Target: a mean nearest-neighbour distance of 2.3922 Å for Al5As2P3 (I-4m2), with a tolerance of 0.0009 Å. We vary the biaxial strain in the (110) plane and calculate each case with PBEsol in the unnamed plane-wave code. The available runs are at -2.25, -1.5, -0.75 and 0 % only.

At 0 % the result is 2.3981 Å. So far the result is too high. The physics helps here: stretching a crystal usually moves its atoms apart. Following that, we run −0.75 % and obtain 2.3922 Å. That is inside the tolerance. No further runs are needed.